This entry searches 8 crystals with the cubic perovskite structure for one whose effective electron mass is 0.486 mₑ to within 0.009 mₑ. Candidates are calculated one after another with PBE, using VASP. The table below lists the band gap for each candidate, taken from earlier calculations.

\begin{tabular}{lr}
\hline
candidate & band gap (eV) \\
\hline
LiCdF3 & 2.6 \\
TaAgO3 & 1.7 \\
CsGeBr3 & 0.8 \\
SrHfO3 & 3.7 \\
LaAlO3 & 3.5 \\
RbNbO3 & 1.4 \\
YAlO3 & 2.8 \\
NaMgF3 & 5.9 \\
\hline
\end{tabular}

For crystals with the cubic perovskite structure, earlier calculations indicate that where the band gap is larger, the effective electron mass is mostly larger as well. This trend steers the search. The calculation for NaMgF3, the first candidate, yields an effective electron mass of 0.554 mₑ. As the result is too high, the search moves to a smaller band gap and takes SrHfO3 (3.7 eV), which comes out at 0.483 mₑ. The result lies within the allowed deviation from the target, and this crystal ends the search.